The task is to identify which of 13 crystals of four elements reaches a density of 4.28 g/cm³ within 0.10 g/cm³. Calculations with PBEsol+D3(BJ) in GPAW 26.7.0 treat one candidate at a time.

For all candidates, the mean atomic mass is already available, as listed below.

```
candidate   structure  mean atomic mass (u)
Zn2BeSeS2        P3m1                 47.14
Cs2AgBiBr6      Fm-3m                106.21
ZnCdHgSe3        P3m1                102.55
Ga3SbAsP           Pm                 72.80
Li2Ga2TeS3         C2                 47.14
KLiSnN2         P-4m2                 38.55
Ga2Au2TeS3         C2                 94.65
CsBa2PBr2       P-6m2                 99.73
GaInSbAs          R3m                 95.31
GaIn5As3P3       P3m1                 80.13
CdHgSeS          Pmm2                106.01
Cs2AgSbCl6      Fm-3m                 70.81
BeCdSeS          P3m1                 58.11
```

Among crystals of four elements, a higher mean atomic mass mostly goes with a higher density, according to earlier results. The search makes use of this. The search starts with CsBa2PBr2, whose density comes out as 4.50 g/cm³. The result lies above the target. The search therefore moves to Ga2Au2TeS3, whose mean atomic mass is lower at 94.65 u, and obtains 7.16 g/cm³. Against the rule of thumb, the result for Ga2Au2TeS3 lies further from the target. The mean atomic mass alone does not determine the outcome, so the search proceeds. To bring the value down, the next candidate is KLiSnN2, with a lower mean atomic mass of 38.55 u. Its result is 3.90 g/cm³. This result is too low, so the next candidate has a higher mean atomic mass: Zn2BeSeS2, with 47.14 u. It gives 4.33 g/cm³. This crystal fulfils the condition, which concludes the search.